Among 13 crystals that contain vanadium, a crystal with a volume per atom of 11.8 Å³ (tolerance 0.3 Å³) was sought. Each candidate was calculated in turn with PET-OMat-S in UPET. Known values of the mean atomic mass for the candidates are tabulated below.

| candidate | structure | mean atomic mass (u) |
|---|---|---|
| NaLaVO4 | I4mm | 39.5 |
| VMoN2 | Imm2 | 43.7 |
| V2Ir9W | R3m | 168.0 |
| Na3VSb2Cl2 | Fmm2 | 54.3 |
| Nb3V3GeSn | Pmm2 | 77.9 |
| Sr2VGaO6 | P4/mmm | 39.2 |
| Ti2VCN2 | Immm | 31.1 |
| Hf2Nb2VN5 | I4/mmm | 66.4 |
| NbV2Zn | Ama2 | 65.0 |
| Nb2VSi6 | C222 | 45.0 |
| BaV2PbO6 | P-6m2 | 54.2 |
| Nb3VN4 | R-3m | 48.2 |
| Ca2TiVO6 | P4/mmm | 27.5 |

Among crystals that contain vanadium, earlier data showed mean atomic mass and volume per atom mostly rising together: a higher mean atomic mass usually meant a larger volume per atom. Candidates were picked accordingly.

The search started with NbV2Zn, which gave 15.0 Å³.

To bring the value down, a lower mean atomic mass was needed. NaLaVO4, at 39.5 u, was calculated and returned 13.1 Å³.

Since the value exceeded the target, Ca2TiVO6 was chosen for its lower mean atomic mass of 27.5 u. The result was 11.6 Å³.

The result met the target of 11.8 Å³ within the tolerance, so this was the crystal being sought.